The aim is to find the share of Ag replaced by Na that gives AlAg2BS4 (I-4) an onset of strong absorption of 3.78 eV, to within 0.10 eV. We run calculations with EV93 in VASP to find it. The crystal structures were relaxed with PBEsol before these calculations. The runs are limited to 0, 25, 50, 75 and 100 %.

We begin with a run at 50 %. It gives 3.54 eV. The result is too low. One run is not enough to show the direction. So we also run at 0 %, which gives 3.40 eV.

The last step went the wrong way. So the next run is at 75 %, on the other side. It gives 4.10 eV. The search ends without a match. The target is 3.78 eV. The results for 50 % and 75 % lie on either side of it, but neither is close enough. The best is 50 %, which gave 3.54 eV. Linear interpolation puts the target at about 61 %.